From 11 crystals that contain lead, a crystal with a volume per atom of 16.6 Å³, within 0.5 Å³, is to be found. Candidates are calculated singly with rev-vdW-DF2 in VASP. The following table gives the mean atomic mass of each candidate, known in advance.

| candidate | structure | mean atomic mass (u) |
|---|---|---|
| Ag2PbAsI | P3m1 | 124.95 |
| Ge3PbSe3S | Pm | 86.76 |
| GePbC2 | R3m | 75.96 |
| GePbSeS | Pm | 97.72 |
| La4Sn3PbO4 | I4mm | 98.58 |
| NbPb2SbO6 | Pmm2 | 72.51 |
| CdPb2Br6 | P3m1 | 111.80 |
| SiPbN2 | P-6m2 | 65.82 |
| SnPbCl2O2 | Pc | 71.47 |
| CdPbCl4 | P2/m | 76.90 |
| Pb3C5 | Cm | 85.21 |

In choosing among the candidates, use is made of the observation that, for crystals that contain lead, a higher mean atomic mass mostly goes with a larger volume per atom.

A volume per atom of 33.0 Å³ is obtained for CdPb2Br6, the first candidate. This is too high, so a crystal with a lower mean atomic mass is taken next: SiPbN2, with 65.82 u. It gives 16.4 Å³. The search among the crystals ends here, since this one fulfils the condition.